# Selection of crystals that contain gallium by elastic constant C12

The target is an elastic constant C12 of 63 GPa, with a tolerance of 3 GPa. The candidates are 13 crystals that contain gallium. The elastic constant C12 comes from PBEsol calculations in VASP, one crystal at a time. For each candidate, the formation energy is known from earlier calculations. The values follow.

| candidate | structure | formation energy (eV/atom) |
|---|---|---|
| Al3GaSb2As2 | R3m | -0.2069 |
| NbGaPt | half-Heusler | -0.6080 |
| SrGa2Au3 | P6/mmm | -0.4833 |
| SrGa2Cd2 | I4/mmm | -0.3737 |
| Al2Ga2Sb3P | P-4m2 | -0.1326 |
| Ga2SbAs | R3m | -0.1837 |
| ScGaAg2 | Heusler | -0.3371 |
| Ga5Sb2As2P | R3m | -0.2021 |
| GaAlP2 | P3m1 | -0.4814 |
| GaInAg2O4 | P-3m1 | -1.1734 |
| Ga2In3P5 | I-4m2 | -0.2591 |
| AlGa3Bi4 | P-43m | 0.0689 |
| GaInN2 | P3m1 | -0.2516 |

Among crystals that contain gallium, those with a higher formation energy mostly have a lower elastic constant C12. The search uses this as a guide.

First candidate: GaInAg2O4, with an elastic constant C12 of 84 GPa.

Too high. NbGaPt is chosen next for its higher formation energy of -0.6080 eV/atom. The result is 151 GPa.

The result for NbGaPt moved away from the target, against the rule of thumb. The formation energy is not all that counts. To bring the value down, we try AlGa3Bi4, with a formation energy of 0.0689 eV/atom, which is higher. It returns 33 GPa.

The last two points, joined by a straight line, reach the target near a formation energy of -0.1032 eV/atom. Al2Ga2Sb3P is the nearest candidate left (-0.1326 eV/atom). It gives 23 GPa.

The run for Al2Ga2Sb3P went the wrong way. The formation energy evidently does not settle the outcome by itself. A value below the target calls for a lower formation energy. The choice is GaAlP2, whose formation energy is -0.4814 eV/atom, and its result is 57 GPa.

A linear estimate from the last two results gives a formation energy of about -0.5430 eV/atom. The closest remaining candidate is SrGa2Au3, at -0.4833 eV/atom. The result is 64 GPa.

This crystal is the one sought. The search ends.